The question here is which biaxial strain in the (001) plane brings the band gap of Cu2B2SeS3 (C2) to 1.417 eV, within 0.007 eV. We answer it with PBEsol calculations in VASP. The choice is limited to the settings that can actually be calculated, namely -2, -1, 0, +1 and +2 %.

The search opens at 0 %, with a result of 1.472 eV. That lies above the target. To see which way to go, a second run is made at +2 %, and it gives 1.519 eV. A straight line through the last two runs reaches the target at about −2.3 %. The nearest available setting is −2 %, which gives 1.404 eV. The target sits between what −2 % and 0 % gave, so the next run goes in between, at −1 %, and yields 1.440 eV. The target of 1.417 eV turns out to lie in a gap between two neighbouring settings, −2 % and −1 %. Neither result is within the tolerance, so no setting qualifies. The closer one is −2 %, with 1.404 eV, and a straight-line estimate between them places the target at about −1.6 %.

The following table gathers the runs from start to finish, in the order they were made.

| strain (%) | band gap (eV) |
|---|---|
| 0 | 1.472 |
| 2 | 1.519 |
| −2 | 1.404 |
| −1 | 1.440 |